At what biaxial strain in the (11-20) plane does the minimum direct gap of Al2AsP (R3m) come to 1.72 eV, within 0.02 eV? To find out, we ran PBEsol calculations in Quantum ESPRESSO at several settings. The settings open to us are -3.6, -2.4, -1.2 and 0 %, and no runs are possible in between.

At 0 %, the first calculation yields 2.13 eV.

The first run used the setting at the very end of the range, and its result came out too high. That leaves only the settings on one side of it, so the next run used -1.2 %, which gave 2.07 eV.

The value changed the right way but fell short, so we push on to -2.4 %, which yields 1.92 eV.

A linear estimate based on the last two runs suggests about -4.0 %, so the next run is at -3.6 %, which comes out at 1.73 eV.

With that, the result sits within the tolerance of the target, and the search closes after four runs.